# A hunt through crystals that contain tantalum for a target volume per atom

The search is for one of 8 crystals that contain tantalum with a volume per atom of 26.0 Å³, give or take 0.3 Å³. Each candidate is calculated in turn with PBE+D3(BJ) in VASP 6.6.1.

What we already know is the mean atomic mass of each crystal:

```
candidate	structure	mean atomic mass (u)
TaReMo2S8	P-6m2	68
TaPC2	P6_3mc	59
TaTe2	Pa-3	145
TaInSe4	P2/m	102
TaW3Se6S2	Pm	106
Ta2W2Se3S5	Pm	94
TaIrTe4	Pmn2_1	147
TaMo3Te2S6	P-6m2	76
```

For crystals that contain tantalum, earlier results show that mean atomic mass and volume per atom tend to rise together: a higher mean atomic mass mostly means a larger volume per atom. We use this to pick the next candidate.

Ta2W2Se3S5 goes first, and its volume per atom comes out at 19.0 Å³. The value lies below the target. A crystal with a higher mean atomic mass should help, so TaTe2 (145 u) is next, giving 26.1 Å³. That matches the target of 26.0 Å³, so this crystal is the one the search was after.